One candidate at a time, the elastic constant C11 of 13 crystals that contain antimony is calculated with LDA in SIESTA until one comes to 87.8 GPa, within 9.0 GPa. The mean nearest-neighbour distance of each candidate is known from previous calculations:

| candidate | mean nearest-neighbour distance (Å) |
|---|---|
| BiSbS3 (R3m) | 2.746 |
| Sn2SbBr (P-6m2) | 3.086 |
| Mn2FeSb (F-43m) | 2.534 |
| YSb (rock salt) | 3.033 |
| GeSb2O6 (P-31m) | 2.061 |
| Na6BiSb (P-6m2) | 3.065 |
| GaInSb2 (P4/mmm) | 2.929 |
| Hf4CoIr3Sb4 (P-43m) | 2.626 |
| Zr4CoIr3Sb4 (P-43m) | 2.646 |
| Ca4SbPO (I4mm) | 2.548 |
| Zn3Sb (Cu3Au type) | 2.882 |
| Al2SbAs (R3m) | 2.503 |
| SiPbSbAs (R3m) | 2.509 |

Among crystals that contain antimony, a larger mean nearest-neighbour distance mostly goes with a lower elastic constant C11, according to earlier results. The search uses this. Run 1 is BiSbS3. Its elastic constant C11 is 111.8 GPa. The value is above the target, so Zn3Sb comes next. Its mean nearest-neighbour distance, 2.882 Å, is larger, and its result is 82.2 GPa. This is the crystal sought, and the search ends.